Si3N4 (P31c): setting the volume per atom by means of the strain along [1-100] under uniaxial stress

To determine the strain along [1-100] under uniaxial stress at which Si3N4 (P31c) attains a volume per atom of 10.467 Å³, within 0.008 Å³, a series of PBEsol calculations was carried out in the unnamed code. Calculations are available only at -3, -2, -1 and 0 %, so the search is confined to these settings.

The search begins at 0 %, where the value is 10.522 Å³. It is known that stretching a crystal usually gives it more volume. As the result so far was too high, the search continued with -2 %, yielding 10.419 Å³.

A linear estimate based on the two most recent runs places the target near -1.1 %, so the next calculation is made at -1 %, the closest available setting. It yields 10.471 Å³. This lies within the tolerance, and the search ended there.